### Matching a target formation energy within a set of crystals that contain scandium

Among 15 crystals that contain scandium, we look for a formation energy of -0.594 eV/atom, give or take 0.100 eV/atom. The candidates are calculated one after another using r2SCAN in the unnamed plane-wave code.

The candidates and their mean atomic mass, which is known in advance, are as follows.

```
candidate    structure  mean atomic mass (u)
YScSi2O7            C2                  27.5
SrSc2TiO6          R32                  32.1
Ca2ScTaO6        Fm-3m                  40.2
LaScAl2O6        I-42m                  33.4
Sc4AlGaAs6        P3m1                  60.5
Na3Y2ScO6         C2/m                  32.3
Sc4PdPt3Sb4      P-43m                 113.2
ScCoO3            R-3c                  30.4
Na3ScAs2          Cmmm                  44.0
Sc3InO           Pm-3m                  53.1
YScN2             C2/m                  40.5
YScN2               C2                  40.5
ScAlIn4As6        P3m1                  81.7
Sc3Ga5N8          P3m1                  37.2
ScCrO3             R3c                  29.0
```

For crystals that contain scandium, earlier results suggest a simple guide: a higher mean atomic mass usually comes with a higher formation energy. The first candidate is ScCrO3, with a formation energy of -3.120 eV/atom. Too low. We move to ScAlIn4As6, whose mean atomic mass is higher at 81.7 u, and get -0.526 eV/atom. That lies close enough to -0.594 eV/atom, so this is the crystal the search was meant to find.